For In2Ag (I4/mcm), we search for the biaxial strain in the (001) plane that gives a strain normal to the plane of -1.029 % within 0.100 %, calculating each setting with PET-MAD-S 1.6 in UPET. Keep in mind that calculations are available only at -1, -0.5, +0.5 and +1 %, so the answer has to be one of these settings.

The calculation at -1 % comes out at 1.110 %.
So far the result is too high. Recall that a crystal that is stretched in a plane usually gets thinner across it. Following that, we try -0.5 % next and obtain 0.539 %.
Drawing a straight line through the last two results, we expect the target at about +0.87 %. The nearest setting we can use is +1 %, and it gives -0.959 %.
The target is met within the tolerance, and the search is complete.